Among 11 crystals that contain scandium, we look for one with a density within 0.20 g/cm³ of 4.51 g/cm³. Calculations with PET-OMat-S in UPET are run for one candidate at a time.

The mean atomic mass of every candidate is already known and is listed below.

| candidate | mean atomic mass (u) |
|---|---|
| Sc2O3 (C2/m) | 28 |
| ScPtBi (half-Heusler) | 150 |
| Sc3Al (Cu3Au type) | 40 |
| Y4Sc3AlN8 (P2/m) | 39 |
| Sc2TiRu3 (P-3m1) | 73 |
| ScVCd2O6 (P4/mmm) | 42 |
| Y4Sc3GaN8 (P2/m) | 42 |
| ScAl2InN4 (Aem2) | 34 |
| La7Sc (P-6m2) | 127 |
| Sc4AlN5 (I4/mmm) | 28 |
| ScTiN2 (R-3m) | 30 |

For crystals that contain scandium, earlier results show that mean atomic mass and density mostly rise together: a higher mean atomic mass usually means a higher density. The choice follows from this.

Our first choice is Y4Sc3AlN8, and its density is 5.12 g/cm³. To bring the value down, we pick a crystal whose mean atomic mass is lower: Sc2O3, at 28 u. The result is 3.71 g/cm³. The linear estimate from the last two results is a mean atomic mass of about 34 u. Of the crystals left, ScAl2InN4, at 34 u, is nearest, and it gives 4.37 g/cm³. This is the crystal we were looking for, so the search ends here.